### Search over pressure for a chosen lattice parameter a of Hf3Mo3C2N4 (P-3m1)

Target for Hf3Mo3C2N4 (P-3m1): a lattice parameter a of 2.96 Å, within 0.01 Å. I vary the pressure and calculate each setting with PBEsol in the unnamed code. I can only run the calculations at 0, 5, 10 and 20 GPa.

First run at 0 GPa: 3.04 Å. The last result is too high, and pressure usually shortens the lattice parameters. I therefore chose 5 GPa as the next setting. Result: 3.02 Å. Taking the last two points as a straight line puts the target at roughly 20.0 GPa, so I go to 20 GPa, the nearest setting. It gives 2.96 Å. This is close enough to 2.96 Å, and the search ends.